Question: at which pressure does the band gap of H5C5N3O (P-1) reach 1.52 eV, within 0.03 eV? The answer is obtained from vdW-DF3-opt1 calculations in Quantum ESPRESSO. Calculations are available only at 0, 2, 4, 6 and 8 GPa.

The search begins at 2 GPa with a result of 1.86 eV. The result lies above the target. To find out which way the value moves, a run at 0 GPa is made, giving 2.05 eV. A straight line through the last two runs reaches the target at about 5.6 GPa. The nearest available setting is 6 GPa, which gives 1.61 eV. The straight line through the previous two results meets the target at roughly 7.2 GPa, so the next run is at 8 GPa, the closest setting available. It gives 1.52 eV. The deviation from the target 1.52 eV is within the tolerance, so the search stops here.